There are 10 crystals that contain indium to choose from. We look for one with a mean nearest-neighbour distance of 1.98 Å, within 0.02 Å, calculating one candidate at a time with PBE+D3 in CP2K. For each candidate, the mean atomic mass is known in advance, as listed below.

```
candidate    structure  mean atomic mass (u)
In3AsP2           P3m1                  80.2
K2InTlSe2O2       Pmm2                  73.4
AlGaInAs3         P3m1                  72.7
AlGa2InS6           Cm                  47.4
AlGaIn2O6        P-6m2                  42.2
LiIn2AgSe4         I-4                  82.5
Al2In4SbP5          Pm                  65.8
GaInP2          Pmc2_1                  61.6
InBiO3            Pnma                  74.4
Ga2InN3         Cmc2_1                  49.4
```

Among crystals that contain indium, a higher mean atomic mass has mostly gone with a larger mean nearest-neighbour distance in earlier results. The search uses this to choose among the candidates. We begin with Al2In4SbP5, which gives 2.48 Å. Too high a result points to a crystal with a lower mean atomic mass. The choice is AlGaIn2O6, with 42.2 u. It yields 1.98 Å. This meets the target of 1.98 Å within the tolerance. The crystal sought has been found after two runs.